Problem: determine the biaxial strain in the (100) plane that gives Lu2Si2O7 (C2/m) a volume per atom of 12.498 Å³ ± 0.040 Å³. Method: PBEsol+D3(BJ), as run in SIESTA 5.4.2. For this question, the available settings are -3, -1.5, 0, +1.5 and +3 % only.

We begin at 0 %, which yields 12.318 Å³. The value so far is too low. Since stretching a crystal usually gives it more volume, the next setting is +3 %, which gives 12.717 Å³.

A linear estimate gives about +1.4 %. The next run uses the nearest available setting, +1.5 %, and yields 12.521 Å³. With 12.521 Å³ at +1.5 %, the target of 12.498 Å³ is met. In all, three runs were made.